Calculations with LDA in Elk determine the biaxial strain in the (0001) plane at which the density of states near the Fermi level of Y (hcp) comes to 1.994 states/eV per atom, within 0.005 states/eV per atom. Before these calculations, each structure was relaxed with r2SCAN. The accessible settings are limited to -2, -1, 0, +1 and +2 %.

First run: +2 %, with 1.972 states/eV per atom. The first run sat at one end of the settings and fell short of the target. Only one side is left to search, so +1 % comes next, with 1.993 states/eV per atom. This meets the target within the tolerance, and no further runs are needed.